Among 10 point defects in crystals that contain fluorine, one with a defect formation energy of 3.77 eV (tolerance 0.20 eV) is sought. Candidates are calculated one by one using PBEsol in Quantum ESPRESSO.

Table of maximum shifts of a host atom for all candidates, taken from earlier calculations:

| candidate | crystal structure | defect | max. shift of a host atom (Å) |
|---|---|---|---|
| Rb4TiPtF12 | P-3m1 | F interstitial, cell of 37 atoms | 0.769 |
| FeF2 | P4_2/mnm | F vacancy, cell of 23 atoms | 0.140 |
| Sr2AsF | P4/mmm | As vacancy, −3% biaxial strain in the (001) plane, cell of 31 atoms | 0.071 |
| KF | rock salt | F vacancy, cell of 31 atoms | 0.081 |
| Pb2BrClF2 | P4mm | Pb-on-Br antisite, cell of 24 atoms | 0.599 |
| LiPtF6 | R-3 | Pt-on-Li antisite, cell of 32 atoms | 0.157 |
| BaLiF3 | cubic perovskite | F vacancy, cell of 39 atoms | 0.060 |
| AlF3 | R-3c | Al vacancy, cell of 31 atoms | 0.262 |
| TaNbS2F4 | P4/mmm | Ta interstitial, cell of 33 atoms | 0.671 |
| BaPbF6 | R-3m | F vacancy, +1.6% biaxial strain in the (0001) plane, cell of 23 atoms | 0.358 |

For point defects in crystals that contain fluorine, earlier results link a larger maximum shift of a host atom to a mostly lower defect formation energy. The next candidate is chosen on that basis. The F vacancy in FeF2 is calculated first and gives 5.16 eV. Since the result is above target, the F vacancy in BaPbF6 is chosen for its larger maximum shift of a host atom of 0.358 Å. It gives 2.82 eV. Fitting a straight line to the last two results gives a maximum shift of a host atom near 0.269 Å. The Al vacancy in AlF3, with 0.262 Å, is closest among those left and returns 3.85 eV. The value agrees with 3.77 eV within tolerance, which identifies this crystal as the one being searched for.